### Crystals of four elements: search by effective electron mass

We search 8 crystals of four elements for an effective electron mass of 0.491 mₑ within 0.009 mₑ, running vdW-DF in SIESTA 5.4.2 for one candidate after another. All calculations start from structures relaxed with PBE. The table lists the band gap of each candidate, taken from earlier calculations.

| candidate | structure | band gap (eV) |
|---|---|---|
| CuAgHgI4 | P222 | 0.8 |
| Mg9Zn2CdO12 | C2/m | 3.0 |
| NaAgGeO3 | Pmm2 | 0.6 |
| ZrSn2Pb3O9 | Pmm2 | 1.4 |
| RbK2Mn2F7 | I4/mmm | 1.9 |
| Sr2ZrPbO6 | Amm2 | 0.6 |
| YScBi2O6 | P3m1 | 2.1 |
| LuScGe2O7 | C2 | 4.0 |

The choice of candidate follows a trend seen in earlier results for crystals of four elements: a larger band gap mostly comes with a larger effective electron mass. The first candidate is YScBi2O6, with an effective electron mass of 0.479 mₑ. Too low. The next candidate, Mg9Zn2CdO12, has a larger band gap of 3.0 eV and gives 0.350 mₑ. This runs against the rule of thumb. The result for Mg9Zn2CdO12 lies further from the target, so the band gap does not tell the whole story. Since the value is too low, we choose LuScGe2O7, whose band gap is larger at 4.0 eV. The result is 0.488 mₑ. With this result, the sought crystal is found and the search is complete.